Finding the biaxial strain in the (001) plane that gives Au6PdPt (P4/mmm) a target volume per atom

Goal: a volume per atom of 17.135 Å³ (tolerance 0.010 Å³) for Au6PdPt (P4/mmm), by adjusting the biaxial strain in the (001) plane. Method: PBE in VASP 6.6.1. I can only run calculations at the following settings: -2.4, -1.2, 0, +1.2 and +2.4 %.

I began with a run at 0 %, which gave 17.257 Å³. So far the result is too high. It is known that stretching a crystal usually gives it more volume. On that basis I continued with -2.4 %, which gave 17.131 Å³. The result lies within the tolerance of the target, so no further runs are needed. By interpolation between the runs, the value would equal 17.135 Å³ at about -2.32 %.